We seek, among 10 crystals that contain strontium, a crystal whose minimum direct gap equals 1.51 eV to within 0.07 eV, calculating the minimum direct gap of each candidate in turn with VASP using BEEF-vdW.

For each of the candidates, the formation energy has already been calculated in earlier work, and these values are collected in the table below.

| candidate | structure | formation energy (eV/atom) |
|---|---|---|
| Sr2NbAlO6 | Fm-3m | -3.091 |
| BaSrZr2O6 | R3m | -3.372 |
| BaSrO4 | Cmmm | -1.982 |
| Sr2SiO4 | I4/mmm | -2.860 |
| Sr2SnO4 | I4/mmm | -2.467 |
| BaSrCu2S2F2 | P4mm | -2.164 |
| Sr2Sb2S3O2 | C2/m | -1.641 |
| Sr2PbO4 | I4/mmm | -2.061 |
| SrMg2As2 | P-3m1 | -0.965 |
| SrBiAsO6 | P312 | -1.593 |

The choice of candidates was guided by earlier results for crystals that contain strontium, in which a higher formation energy is mostly accompanied by a smaller minimum direct gap.

BaSrCu2S2F2 is taken as the first candidate and yields 1.68 eV. As the result exceeds the target, the search turns to a crystal with a higher formation energy, namely Sr2PbO4 (-2.061 eV/atom), and obtains 1.51 eV. This value matches the target of 1.51 eV within the tolerance, so this crystal is the one sought.